## Screening of crystals of space group Pm that contain oxygen for a target longitudinal speed of sound

Calculations with MACE-MPA-0 in MACE are used to find, among 12 crystals of space group Pm that contain oxygen, one with a longitudinal speed of sound of 6.0 km/s within 0.2 km/s. Each calculation treats a single candidate. From earlier calculations, the volume per atom of the candidates is as follows.

| candidate | volume per atom (Å³) |
|---|---|
| Ce2LuYO6 | 14.410 |
| HfSiGe2O8 | 9.950 |
| MgZnCu2O4 | 12.009 |
| LuYSc2O6 | 13.578 |
| MgBe3O4 | 8.291 |
| Rb2Y2S3O | 25.665 |
| Mg3ZnCd2O6 | 13.728 |
| NaLiSc2Hf4O12 | 11.915 |
| IrRu2MoO8 | 11.293 |
| Si2GeSnO8 | 9.549 |
| Mg3Hg5O8 | 15.815 |
| MgCdO2 | 14.531 |

In earlier results for crystals of space group Pm that contain oxygen, the volume per atom and the longitudinal speed of sound mostly move in opposite directions, a larger volume per atom corresponding to a lower longitudinal speed of sound. This trend directs the search.

The first candidate is Mg3ZnCd2O6, whose longitudinal speed of sound comes out as 5.5 km/s.

Since the value is too low, the search moves to a smaller volume per atom and takes MgZnCu2O4 (12.009 Å³), which yields 5.7 km/s.

By a linear estimate, the target corresponds to a volume per atom of about 9.431 Å³. The candidate nearest to this, Si2GeSnO8 at 9.549 Å³, yields 8.7 km/s.

The last two results, connected by a straight line, point to a volume per atom of about 11.763 Å³. The next candidate is therefore NaLiSc2Hf4O12, whose volume per atom of 11.915 Å³ is closest. Its result is 6.1 km/s.

The crystal thus meets the target of 6.0 km/s, and no further candidate is examined.